Which of 9 crystals that contain silicon has a density of 2.129 g/cm³, within 0.200 g/cm³? We answer this by calculating the density of one candidate after another with PET-OMAD-S+D3(BJ) in UPET. The mean atomic mass of each candidate is already known and is listed below.

| candidate | structure | mean atomic mass (u) |
|---|---|---|
| Si2GePbO8 | Pm | 38.67 |
| ZnSiS3 | Cc | 37.93 |
| SiGe5N8 | R-3m | 35.95 |
| SiO2 | I4_1/amd | 20.03 |
| Si2PbC3 | P3m1 | 49.90 |
| SiC | zinc blende | 20.05 |
| SiO2 | Ima2 | 20.03 |
| Si2H2O3 | R-3 | 15.17 |
| Si3N4 | I-43d | 20.04 |

The choice of candidates follows a trend from earlier results for crystals that contain silicon: a higher mean atomic mass mostly comes with a higher density. The calculation begins with SiO2 (I4_1/amd) and yields 3.908 g/cm³. This is above the target, so a crystal with a lower mean atomic mass is next: Si2H2O3, with 15.17 u. It gives 2.182 g/cm³. This crystal meets the target, and no further candidates are examined.